Strain along [111] under uniaxial stress needed to reach a target mean nearest-neighbour distance in CdSe (rock salt)

We look for the strain along [111] under uniaxial stress at which the mean nearest-neighbour distance of CdSe (rock salt) equals 2.8712 Å, allowing a tolerance of 0.0007 Å. The answer comes from calculations with PBE in VASP 6.6.1. For this question, results exist at 0, +1.2, +2.4 and +3.6 % only.

The search starts at +3.6 %, and the value there is 2.8856 Å. Because stretching a crystal usually moves its atoms apart, a result that is too high tells us which side to search on. The next run uses +2.4 % and gives 2.8804 Å. A straight line through the last two runs reaches the target at about +0.3 %. The nearest available setting is 0 %, which gives 2.8715 Å. The value is within the tolerance, which completes the search after three runs.